Searching over the biaxial strain in the (0001) plane for a target maximum zone-centre phonon frequency without LO shift in MgZnO2 (R3m)

For MgZnO2 (R3m), which biaxial strain in the (0001) plane gives a maximum zone-centre phonon frequency without LO shift of 533 cm⁻¹, to within 1 cm⁻¹? Calculations with PBEsol, run in VASP, will tell us. The runs are restricted to -2, -1, 0, +1 and +2 %, and no other settings can be used.

A first run at 0 % yields 542 cm⁻¹. This is too high. With only one run it is not clear which way to go, so a second run is made at +1 %. It gives 535 cm⁻¹. Not far enough yet, so the next run goes further, to +2 %. The result is 529 cm⁻¹. Although 533 cm⁻¹ falls between the results for +1 % and +2 %, neither is close enough, and there is no setting between them to try. We therefore report +1 %, at 535 cm⁻¹, as the closest. Interpolating linearly between the two suggests the target would be reached at about +1.3 %.

The following table gathers the runs described above, listed in the order they were done.

| strain (%) | max. phonon at Γ, no LO shift (cm⁻¹) |
|---|---|
| 0 | 542 |
| 1 | 535 |
| 2 | 529 |